A search of crystals that contain sodium for a given band gap

The task is to find, among 11 crystals that contain sodium, one with a band gap of 2.2 eV, within 0.2 eV. Candidates are calculated one by one with HSE06@PBE in GPAW. All structures come from an earlier relaxation with PBE.

The following table gives the mean atomic mass, known in advance, for all candidates:

| candidate | structure | mean atomic mass (u) |
|---|---|---|
| NaLaMgMoO6 | F-43m | 37.8 |
| NaCa2Nb3O10 | P4/mmm | 33.9 |
| NaYO2 | I4_1/amd | 36.0 |
| Na2LiS3 | Amm2 | 24.8 |
| NaAlAsI | Fmmm | 62.9 |
| NaLiCO3 | C2/m | 15.0 |
| Na3LiH8Cl4O4 | C2/m | 14.5 |
| Na2BiSbO4 | P1 | 55.1 |
| NaLiSb2F12 | R-3m | 31.3 |
| Na3Sb | P6_3/mmc | 47.7 |
| K2NaYF6 | Fm-3m | 30.4 |

The choice is guided by earlier results. For crystals that contain sodium, a higher mean atomic mass mostly means a smaller band gap.

1. The first candidate is NaAlAsI. Its band gap comes out at 1.8 eV.
2. The result is below the target, so we pick a crystal with a lower mean atomic mass. This is Na2BiSbO4, with 55.1 u. It yields 2.1 eV.

This crystal meets the target. No further candidates are needed.